Selection of a crystal from crystals that contain phosphorus by its density

Target: a density of 1.40 g/cm³, within 0.20 g/cm³. Candidates: 10 crystals that contain phosphorus. Each is calculated in turn with PBE in VASP.

The table lists the known mean atomic mass of each candidate.

```
candidate  structure  mean atomic mass (u)
BP2         I4_1/amd                    24
Li3SiP2         R-3m                    18
RuP             Pnma                    66
NaP2            C2/m                    28
DyGe3P        P4/mmm                    82
Ca3AsP         Pm-3m                    45
InP          WC type                    73
Na2P          I4/mmm                    26
Al2GaP3         Cmmm                    36
Sc2BP3        P4/mmm                    32
```

The choice of candidates relies on earlier results for crystals that contain phosphorus. There, the density mostly rises with the mean atomic mass. Those with a higher mean atomic mass mostly have a higher density.

The first candidate is Al2GaP3. Its density comes out as 3.22 g/cm³. The last result is too high. A crystal with a lower mean atomic mass is next. This is Li3SiP2, with a mean atomic mass of 18 u. It gives 1.31 g/cm³. This is the crystal looked for. The search concludes.